For BiFeO3 (R3c), the biaxial strain in the (0001) plane is sought at which the mean nearest-neighbour distance comes to 2.025 Å, with a tolerance of 0.001 Å. Each run is a PBEsol calculation in Quantum ESPRESSO 7.5. Calculations are available only at 0, +1.2, +2.4 and +3.6 %.

The initial run is made at 0 % and gives 2.012 Å.

So far the value is too low. It is known that stretching a crystal usually moves its atoms apart. The next run accordingly used +1.2 % and obtained 2.018 Å.

A straight line through the last two runs reaches the target at about +2.6 %. The nearest available setting is +2.4 %, which gives 2.025 Å.

This meets the target 2.025 Å within the tolerance, and no further run is needed.